Given 12 crystals that contain tellurium, we look for one whose volume per atom equals 33.5 Å³ within 0.5 Å³, calculating candidates one by one with RPBE in GPAW.

For all candidates, the mean atomic mass is available beforehand:

```
candidate	structure	mean atomic mass (u)
MgSnTeSe	P3m1	87.4
Cd2TeO	P3m1	92.1
Pb2TeSe	P3m1	155.2
PbTe	rock salt	167.4
BeTe	wurtzite	68.3
Zn3TeSeS	P3m1	72.5
ZnCd2Te3	I-4m2	112.2
CdTe	wurtzite	120.0
Hg2TeSe	P-4m2	151.9
Hg2TeSe	P3m1	151.9
Ge2TeS	P4/mmm	76.2
MgHgTeSe	R3m	107.9
```

Among crystals that contain tellurium, a higher mean atomic mass mostly goes with a larger volume per atom, according to earlier results. The search uses this rule.

1. A first calculation, for Hg2TeSe (P-4m2), yields a volume per atom of 35.2 Å³.
2. The result exceeds the target. We therefore choose CdTe, whose mean atomic mass is lower (120.0 u), and obtain 37.6 Å³.
3. The rule of thumb fails for CdTe: its result is further from the target. The mean atomic mass does not account for everything, so the search goes on. As the result exceeds the target, we turn to a crystal with a lower mean atomic mass, namely Cd2TeO (92.1 u), which yields 26.3 Å³.
4. From the last two results, a linear estimate gives a mean atomic mass of roughly 109.9 u. Among the candidates left, MgHgTeSe is nearest with 107.9 u. The result is 33.6 Å³.

The condition is satisfied, and the search is complete after four runs.